**GaCuW2O8 (P2): finding the biaxial strain in the (001) plane that gives a target in-plane stress**

At which biaxial strain in the (001) plane does the in-plane stress of GaCuW2O8 (P2) come to 3.11 GPa, within 0.70 GPa? We answered this with PET-MAD-S 1.6+D3(BJ) calculations in UPET. Only -3, -1.5, +1.5 and +3 % are available as settings for the runs.

Starting at +3 %, we obtain 5.82 GPa. It is known that more stretching needs more tensile stress. The result so far was too high, so the next setting was +1.5 %. This gave 3.20 GPa. This is within the tolerance, and the search ends.